Can one of 14 crystals that contain cobalt reach a formation energy of -0.228 eV/atom? A match within 0.030 eV/atom counts. We test candidates one after another with PET-OMat-S, run in UPET 0.3.1. Earlier calculations supply one number per candidate: its mean nearest-neighbour distance. The table gives these numbers.

```
candidate	structure	mean nearest-neighbour distance (Å)
CoMoSi2	P4/mmm	2.535
Co2PtMo	I4/mmm	2.572
Mn2Co5Ni	P4/mmm	2.475
VCo2Ni2Mo	C2	2.518
MnCoGe	P6_3/mmc	2.425
Al3CoN	R3m	1.898
CoPt5Si2Ge	Amm2	2.394
Co2Sn	P6_3/mmc	2.521
Co2NiSi	Heusler	2.403
LiCo6P4	P-6m2	2.258
FeCoNiPd	R3m	2.513
Al3CoCu	P3m1	2.434
Co2PtRuSi4	Pm	2.330
Fe6CoNi	P4/mmm	2.461
```

The choice follows a trend seen in earlier results for crystals that contain cobalt. In these crystals, the formation energy mostly rises with the mean nearest-neighbour distance. A larger mean nearest-neighbour distance usually means a higher formation energy. CoPt5Si2Ge comes first. It gives -0.503 eV/atom. Too low. Co2PtMo has a larger mean nearest-neighbour distance, namely 2.572 Å, so it comes next. It gives 0.028 eV/atom. A linear estimate puts the ideal mean nearest-neighbour distance at about 2.486 Å. Among those left, Mn2Co5Ni is nearest with 2.475 Å. It gives 0.046 eV/atom. The rule of thumb fails for Mn2Co5Ni. Its result lies further off. Clearly the mean nearest-neighbour distance is not the only factor, so the search goes on. To bring the value down, we need a smaller mean nearest-neighbour distance. Co2NiSi has 2.403 Å and gives -0.293 eV/atom. Draw a straight line through the last two points. It reaches the target at a mean nearest-neighbour distance of roughly 2.417 Å. MnCoGe, at 2.425 Å, is the closest match left. It gives -0.207 eV/atom. So the search has found its crystal. It took five runs.